At which biaxial strain in the (100) plane does the mean nearest-neighbour distance of Ta3S2 (Aem2) reach 2.500 Å, within 0.002 Å? Calculations with PBE in the unnamed plane-wave code answer this. Only the settings -3, -1.5, 0, +1.5 and +3 % are available for runs.

The search starts at 0 % with a result of 2.489 Å. With the value too low, the search moves toward +1.5 % because stretching a crystal usually moves its atoms apart. That run gives 2.500 Å. With this result inside the tolerance, the search for 2.500 Å is complete.